The target is a strain normal to the plane of 1.216 % for ZnSnN2 (R3m), within 0.100 %. The setting to vary is the biaxial strain in the (0001) plane. Each run uses r2SCAN in VASP 6.6.1. The search is limited to the settings -2, -1, +1 and +2 %.

A run at -1 % comes first. It returns 0.624 %.

The value so far is too low. We know that a crystal that is stretched in a plane usually gets thinner across it. The next setting is therefore -2 %. It gives 1.256 %.

The target of 1.216 % is met within the tolerance. The search stops here.